Which of the crystals of space group R32 has the required band gap?

Among 13 crystals of space group R32, which one has a band gap equal to 1.38 eV, to within 0.20 eV? We answer this by calculating the band gap of candidates in turn, using r2SCAN in VASP.

For each candidate the mean nearest-neighbour distance has been calculated before, and the values are listed in the table.

```
candidate    mean nearest-neighbour distance (Å)
V3Cr3Si2                                    2.35
YAlO3                                       2.01
ZrAl2PbO6                                   1.97
ScGaO3                                      2.00
ZnIn5                                       3.23
SrAl2SnO6                                   1.96
Sc5BN6                                      1.87
KNb2CuO6                                    2.06
Ba3Al3SiGe2                                 2.86
Mg3Zn3SeO5                                  2.00
ZnSnO3                                      2.03
Mg5Au                                       3.01
SrZrAl2O6                                   1.96
```

Previous results for crystals of space group R32 suggest that a larger mean nearest-neighbour distance generally accompanies a smaller band gap. The choice of candidate is guided by this.

We begin with Mg5Au, and its band gap is found to be 0.00 eV. Since the value is too low, we choose Ba3Al3SiGe2, with a smaller mean nearest-neighbour distance of 2.86 Å, and obtain 0.00 eV. To bring the value up, we move to V3Cr3Si2, whose mean nearest-neighbour distance of 2.35 Å is smaller. Its result is 0.00 eV. The result is below the target. The next candidate should have a smaller mean nearest-neighbour distance, and Mg3Zn3SeO5, at 2.00 Å, gives 1.41 eV. This is the crystal that meets the target of 1.38 eV, and we stop after four runs.